At which share of Se replaced by S does the mean nearest-neighbour distance of MoSe2 (R3m) reach 2.4507 Å, within 0.0090 Å? Calculations with PBE+D3(BJ) in GPAW are used to find it. The available settings are 0, 16.7, 66.7, 83.3 and 100 %, and runs at any other setting are not possible.

The first run, at 83.3 %, gives 2.4122 Å.

Since one run cannot show the direction, and the value is below the target, the next run is at 66.7 %. It yields 2.4256 Å.

From the last two runs, a linear estimate gives roughly 36 %. The closest setting that can be used is 16.7 %. It yields 2.4688 Å.

Result: no setting within tolerance. Best available is 16.7 % at 2.4688 Å. The target of 2.4507 Å falls between 16.7 % and 66.7 %, and a linear fit between them gives about 38 %.